Using PBEsol in VASP, runs on B3PN2 (I-4m2) are made at several values of strain along [100] under uniaxial stress until the lattice thermal conductivity at 300 K comes to 122.04 W/(m K), within 4.00 W/(m K). Calculations could be carried out only at the following settings: 0, +1.5, +3 and +4.5 %.

The initial run at 0 % returned 196.26 W/(m K).
Because the first run was made at the extreme setting and its result was too high, the search can proceed in one direction only. The run at +3 % followed and gave 145.40 W/(m K).
A straight line through the last two runs reaches the target at about +4.4 %. The nearest available setting, +4.5 %, gave 121.36 W/(m K).
The result agrees with the target of 122.04 W/(m K) within the tolerance, so no further runs are needed. The search took three runs.